## Searching among crystals of space group P4/mmm for a given elastic constant C44

Which of 14 crystals of space group P4/mmm reaches an elastic constant C44 of 26 GPa, within 5 GPa? To answer this, the elastic constant C44 is calculated with PET-OMat-S in UPET, one candidate after another.

Previous calculations supply the volume per atom of all candidates considered here, which are listed in the following table.

```
candidate,volume per atom (Å³)
LaZnPt2,19.6
TaRuC2,10.7
Ta2MnFe,14.3
Mn3Fe3Ni4,11.2
YPbBi2,30.4
HfTaRu4Si4,15.3
K3BaSe2Br,41.5
SrLi4Se2I2,28.7
NbMo3,16.3
TaVCN,10.2
SrCuO2,13.6
CaHfAg2Sn4,23.2
MgCoO2,10.0
Zn2AuRe,15.3
```

For crystals of space group P4/mmm, earlier results indicate that a larger volume per atom mostly comes with a lower elastic constant C44. This relation is used to direct the search.

The search opens with SrLi4Se2I2, for which the elastic constant C44 comes to 8 GPa. This falls short of the target, and the search therefore turns to a crystal with a smaller volume per atom, namely LaZnPt2 (19.6 Å³). Its result is 25 GPa. This crystal thus meets the target of 26 GPa, which concludes the search.